With LDA in SIESTA, 11 crystals of space group P-43m are calculated one at a time until a mean nearest-neighbour distance within 0.01 Å of 1.92 Å is found. The mean atomic mass of each candidate is already known and is listed below.

| candidate | mean atomic mass (u) |
|---|---|
| Zr4CoIr3Sb4 | 123.96 |
| Ga4As3P | 66.83 |
| Cd4Te3Se | 113.93 |
| Tl4SnS4 | 118.27 |
| AlIn3As4 | 83.89 |
| ZnCd3S4 | 66.36 |
| ScAl3N4 | 22.74 |
| SiGe4Sn3 | 84.34 |
| Cu4Br3Cl | 66.17 |
| MgZn7Si4 | 49.53 |
| Ga4Bi3Sb | 128.45 |

For crystals of space group P-43m, previous results show that the mean nearest-neighbour distance is mostly larger where the mean atomic mass is higher. The next candidate is chosen with this in mind. The search starts with Ga4As3P, which gives 2.40 Å. The result exceeds the target. The next candidate therefore has a lower mean atomic mass: ScAl3N4 (22.74 u), which gives 1.92 Å. That identifies the crystal in question, and the search stops here.